The aim was to find which of 9 crystals of space group R-3c has a band gap of 5.5 eV, within 0.2 eV. Candidates were calculated one after another using mBJ in VASP 6.6.1. All structures were first relaxed with PBE, a method other than the one used here. For all candidates, the mean atomic mass is known in advance, as listed below.

| candidate | mean atomic mass (u) |
|---|---|
| AlInO3 | 38 |
| ScBO3 | 21 |
| Ag3BSe3 | 82 |
| LiNbO3 | 30 |
| Cs4PbI6 | 136 |
| Bi2O3 | 93 |
| AlF3 | 21 |
| LuAlO3 | 50 |
| In2O3 | 56 |

Among crystals of space group R-3c, a higher mean atomic mass mostly goes with a smaller band gap, according to earlier results. We use this to guide the search.

The first candidate was In2O3, with a band gap of 2.9 eV. The value was too low. The next candidate, ScBO3, has a lower mean atomic mass of 21 u, and it gave 5.4 eV. It is therefore the crystal that was looked for. The search required two runs.